We have 11 crystals that contain caesium to choose from. We want one with a band gap of 5.3 eV, give or take 0.2 eV. Each candidate is calculated in turn with PBE in VASP. Earlier calculations give the formation energy of each candidate. Here they are.

| candidate | formation energy (eV/atom) |
|---|---|
| CsSnPbBr5 (Fmmm) | -1.206 |
| CsScW2O8 (P-3m1) | -2.545 |
| CsScPBr (R3m) | -1.241 |
| Cs2SnPbCl6 (P4/mmm) | -1.512 |
| CsCuI3 (P6_3/mmc) | -0.756 |
| Cs4RbF5 (C2/m) | -2.647 |
| CsS2O6 (R-3m) | -0.612 |
| Cs2HgPdI6 (I4/mmm) | -0.912 |
| CsReO4 (I4_1/amd) | -1.884 |
| Cs2AlCuI6 (P4/mmm) | -0.932 |
| CsRbCaZnBr6 (F-43m) | -1.649 |

Among crystals that contain caesium, a higher formation energy mostly goes with a smaller band gap, according to earlier results. That helps us pick the next candidate.

1. We begin with CsReO4 and get 4.1 eV.
2. This is too low, so we go to a crystal with a lower formation energy. That is CsScW2O8, with -2.545 eV/atom. Its result is 4.0 eV.
3. The rule of thumb fails for CsScW2O8. Its result is further from the target. Other things matter besides the formation energy. We go on. We are below the target. So we look for a lower formation energy. Cs4RbF5, at -2.647 eV/atom, gives 5.3 eV.

This is the crystal we were looking for.